**Pressure required for a chosen minimum direct gap in LuPO4 (I4_1/amd)**

Target: a minimum direct gap of 6.369 eV for LuPO4 (I4_1/amd), to within 0.030 eV, by varying the pressure. Calculations were done with PBE+D3 in CP2K 2026.2. The crystal structures had been relaxed beforehand with PBEsol. Only 0, 3, 6 and 12 GPa can be used as settings for the runs.

The first run, at 3 GPa, gives 6.229 eV. That is too low, and one run does not show which way to go, so we tried 6 GPa next, which gives 6.378 eV. That is within the tolerance of the target, so the search stops here. An interpolation puts exactly 6.369 eV at about 5.82 GPa.